Our question is simple to state: what biaxial strain in the (010) plane brings the volume per atom of W3MoS8 (Imm2) to 17.64 Å³, to within 0.04 Å³? Calculations with rev-vdW-DF2 in VASP will tell us. Runs are available at -3, -2, -1 and 0 % and at no other settings.

Starting at 0 %, the calculation returns 17.95 Å³. A value that is too high can be corrected with some basic physics: stretching a crystal usually gives it more volume. So we move to -1 %. This gives 17.67 Å³. This result is close enough to the target, so the search stops after two runs.